At which pressure does the minimum direct gap of Na2HgO2 (I4/mmm) reach 1.763 eV, within 0.020 eV? Calculations with PBEsol in FLEUR MaX-R8.1 are used to answer this question. Calculations are available only at the following settings: 0, 2.5, 5 and 7.5 GPa.

Starting at 0 GPa gives a value of 1.809 eV. Since the first run already used an extreme setting and its result came out too high, there was no choice about the direction of the next step. That step was 5 GPa, with a result of 1.589 eV.

Since the target falls between the values found at 0 GPa and 5 GPa, a setting in between, 2.5 GPa, is tried next. The result is 1.689 eV. None of the available settings reproduces 1.763 eV within the tolerance. The two adjacent settings 0 GPa and 2.5 GPa give results on either side of it. The closest is 0 GPa, at 1.809 eV, while a straight line drawn between the two results crosses the target at approximately 1.0 GPa.